**Finding the biaxial strain in the (001) plane that gives Au2Pb (cubic Laves) a set strain normal to the plane**

At which biaxial strain in the (001) plane would the strain normal to the plane of Au2Pb (cubic Laves) come to −2.50 %, within 0.30 %? We answered this with PBEsol runs in VASP. Runs were possible only at -2, -1, +1 and +2 %.

The search began at −2 %, with a result of 2.83 %. +1 % came next and gave −1.18 %. It was chosen because the value had been too high and a crystal that is stretched in a plane usually gets thinner across it. A linear estimate from the last two runs put the target near +2.0 %, so we ran at +2 %, the closest setting available. It gave −2.71 %. That result lay close enough to the target of −2.50 %, so no further runs were made.